With PBE+D3(BJ) in Quantum ESPRESSO 7.5, the refractive index of 8 crystals that contain lithium is calculated in turn to find one within 0.02 of 2.11.

The minimum direct gap of the candidates, taken from earlier calculations, is listed below.

| candidate | minimum direct gap (eV) |
|---|---|
| LiAlBr4 (Cmmm) | 2.364 |
| LiHO (P4/nmm) | 4.407 |
| LiH2N (Pccn) | 3.282 |
| LiCuBr2 (P-4m2) | 1.809 |
| LiAsNF (R3m) | 2.408 |
| LiH2N (P4_2/ncm) | 3.532 |
| LiInBr4 (Cmmm) | 1.479 |
| LiH2N (I-4) | 3.785 |

In earlier results for crystals that contain lithium, minimum direct gap and refractive index mostly move in opposite directions, a larger minimum direct gap coming with lower values of refractive index. The next candidate is chosen accordingly.

The first candidate is LiH2N (Pccn), with a refractive index of 1.73.

Too low. Moving to a smaller minimum direct gap, the next candidate is LiInBr4 (1.479 eV), which yields 2.11.

This crystal is the one looked for, found after two runs.